# Finding a crystal with a given ionisation energy among single layers

Question: which of 9 single layers has an ionisation energy of 6.671 eV, within 0.070 eV? The ionisation energy is calculated for one candidate at a time with PBE+D3(BJ) in GPAW with local orbitals.

Known band gap per candidate, taken from previous calculations:

```
candidate   band gap (eV)
SnS2                  1.6
AlGaIn2Se6            1.2
Sb2Se3                0.9
MgZnCl4               4.8
InSe                  1.6
As2Te3                0.7
Bi2TeSe2              1.2
GaTe                  1.5
SnSe2                 0.8
```

Guide for the search: in single layers, earlier results pair a larger band gap mostly with a higher ionisation energy.

First run on As2Te3: 4.528 eV. Since the value is below the target, MgZnCl4 follows, with its larger band gap of 4.8 eV. It gives 8.039 eV. A smaller band gap should lower the result. Candidate SnS2 (1.6 eV) gives 6.660 eV. That matches the target within tolerance. The search ends with this crystal.